## Finding the strain along [0001] under uniaxial stress that gives GaInBi2S6 (P-6m2) the wanted uniaxial stress

This memo records a search for the strain along [0001] under uniaxial stress at which GaInBi2S6 (P-6m2) reaches a uniaxial stress of 0.8 GPa, give or take 0.1 GPa. All runs use SevenNet-0 in SevenNet. Runs are available only at -3, -1.5, +1.5 and +3 %.

The first run, at -3 %, gives -1.4 GPa. The value so far is too low. Since more stretching needs more tensile stress, I moved to +1.5 %, which gave 0.8 GPa. That is within tolerance, so I stopped there.